Which of 11 films that contain arsenic has an ionisation energy of 5.56 eV, within 0.02 eV? We calculated the ionisation energy with PBEsol in the unnamed code, one candidate at a time. Earlier calculations provide the band gap for all candidates, as summarised below.

| candidate | crystal structure | film | band gap (eV) |
|---|---|---|---|
| AlGaIn2As4(010) | Cm | 10.4 Å | 0.8 |
| Ga3In2As5(11-20) | R3m | 6.2 Å | 0.3 |
| GaIn2AsP2(010) | Cc | 18.5 Å | 0.9 |
| Ga2In3As3P2(11-20) | R3m | 8.2 Å | 1.1 |
| In2SbAs(110) | I-42d | 11.2 Å | 0.6 |
| In3AsPN(11-20) | P3m1 | 4.0 Å | 1.6 |
| Al2In3As2P3(11-20) | R3m | 4.1 Å | 1.8 |
| AlGaAg2As2I2(100) | C2 | 12.3 Å | 0.9 |
| Ga3AlAs4(11-20) | R3m | 8.0 Å | 0.9 |
| In5AsP3N(010) | Imm2 | 8.2 Å | 0.3 |
| ZnSnSbAs(11-20) | R3m | 4.3 Å | 0.6 |

Earlier results establish a tendency within films that contain arsenic: those with a larger band gap mostly have a higher ionisation energy. The candidates were chosen with this in mind.

The search started with AlGaIn2As4(010), whose ionisation energy comes out as 5.01 eV. As the result falls short of the target, we turned to a crystal with a larger band gap, namely Al2In3As2P3(11-20) (1.8 eV), which yields 5.55 eV. This agrees with the target of 5.56 eV within the tolerance, so this crystal is the one sought, identified after two runs.